Calculations with PBEsol in the unnamed plane-wave code are used to find the pressure at which Si6SnC3 (Cm) has a mean nearest-neighbour distance of 1.918 Å, to within 0.002 Å. Calculations are available for 0, 3, 6 and 9 GPa only.

At 0 GPa, the first run yields 1.930 Å. It is known that pressure usually brings the atoms closer together. As the current value is too high, 6 GPa is run next and gives 1.907 Å. A straight line through the last two runs reaches the target at about 3.1 GPa. The nearest available setting, 3 GPa, gives 1.918 Å. With this, the tolerance is satisfied. In total, three runs were made.

The complete sequence of runs is given in the table below.

| pressure (GPa) | mean nearest-neighbour distance (Å) |
|---|---|
| 0 | 1.930 |
| 6 | 1.907 |
| 3 | 1.918 |